Using PBE in Quantum ESPRESSO 7.5, we search for the thickness of a film with (11-20) faces at which the work function of Nb3CN2 (P-6m2) equals 4.044 eV to within 0.003 eV. Here the choice is limited: a run can be performed at 4.5, 6, 7.5 and 9 Å, and at no other setting.

At 6 Å, the first calculation gives a value of 4.014 eV. We are below the target and need a second point to see which way to go. At 7.5 Å the calculation gives 4.045 eV. This meets the target of 4.044 eV within the tolerance, which brings the search to an end.